The question is which of 9 crystals of four elements has a band gap of 4.285 eV, within 0.100 eV. The band gap is calculated with PBEsol in CP2K 2026.2, one candidate at a time. The crystal structures used here had been relaxed beforehand with r2SCAN. The mean atomic mass of every candidate is already known and is listed below.

```
candidate   structure  mean atomic mass (u)
LaLuSc2O6       I-42m                    50
La2Lu2N3F3         Pm                    73
Li4GeCO6           C2                    17
Ta4NbCr3C4         Pm                    85
LuYAl2O6        P-3m1                    41
Ba2ZrNbO6      P4/mmm                    55
TaVIr2O8         Cmm2                    62
ScAl2InAs4     P4/mmm                    64
BaGaBO4          Pnma                    40
```

For crystals of four elements, earlier calculations indicate that where the mean atomic mass is higher, the band gap is mostly smaller. This trend steers the search.

The first candidate is La2Lu2N3F3, with a calculated band gap of 1.084 eV. That is too low, so a crystal with a lower mean atomic mass is chosen next: BaGaBO4, whose mean atomic mass is 40 u. It gives 3.611 eV. As the result is too low, the search moves to a lower mean atomic mass and takes Li4GeCO6 (17 u), which comes out at 4.231 eV. This result lies within the tolerance, and the crystal is the one sought.